At which strain along [001] under uniaxial stress does the mean nearest-neighbour distance of Ba2HfO4 (I4/mmm) come to 2.2599 Å? The tolerance is 0.0020 Å. Runs are done with PET-OMat-S in UPET. The available settings are -3, -2, -1 and 0 %. No others can be run.

Run 1, at 0 %: 2.2713 Å. Stretching a crystal usually moves its atoms apart. The value so far is too high. So -2 % is tried next. It gives 2.2475 Å. The last two points on a straight line give about -1.0 % for the target. The run goes to -1 %, the nearest option, and gives 2.2600 Å. This is within the tolerance. The search ends here.